Here we search for the share of Ag replaced by Li that brings the volume per atom of Ag2PtH2 (Immm) to 11.04 Å³, to within 0.09 Å³. Each trial is a calculation with LDA in SIESTA 5.4.2. Only 0, 25, 50 and 100 % are available as settings for the runs, and any answer must be chosen from among them.

Our first calculation, at 50 %, yields 10.22 Å³. The value is below the target. Since one run does not show the direction, we try 100 % next and get 9.21 Å³. The last two runs define a straight line that crosses the target at around 9 %. At 0 %, the closest setting to that, the result is 11.05 Å³. The result lies within the tolerance, which means the search is finished. Reaching 11.04 Å³ took three runs.